Task: find which of 11 films that contain magnesium has an ionisation energy of 6.177 eV, within 0.090 eV. Ionisation energy calculated one candidate at a time with r2SCAN in the unnamed code. Candidates with their band gap, as calculated before:

| candidate | crystal structure | film | band gap (eV) |
|---|---|---|---|
| MgGaInO4(11-20) | R3m | 6.7 Å | 2.3 |
| Mg2ZnO3(11-20) | P-3m1 | 6.0 Å | 1.9 |
| MgCd2O3(11-20) | P3m1 | 8.7 Å | 1.3 |
| Mg2As2O7(110) | C2/m | 15.5 Å | 4.3 |
| MgZnSe2(11-20) | R3m | 4.1 Å | 3.3 |
| Mg2CdSe3(010) | Cc | 19.0 Å | 2.6 |
| Mg2ZnCd2S5(100) | Imm2 | 6.0 Å | 2.5 |
| MgTiO3(0001) | R-3 | 4.7 Å | 2.5 |
| Mg2Zn3CdO6(10-10) | P31m | 9.9 Å | 2.1 |
| Mg3N2(10-10) | P6_3/mmc | 9.0 Å | 0.6 |
| MgGeO3(10-11) | R-3 | 8.2 Å | 3.1 |

Earlier results for films that contain magnesium show that a larger band gap mostly goes with a higher ionisation energy. This guides the choice of candidates here.

The first candidate, MgZnSe2(11-20), gives 6.386 eV.

Above target. The next candidate, MgGeO3(10-11), has a smaller band gap of 3.1 eV and returns 6.139 eV.

This crystal fits. No further candidates checked.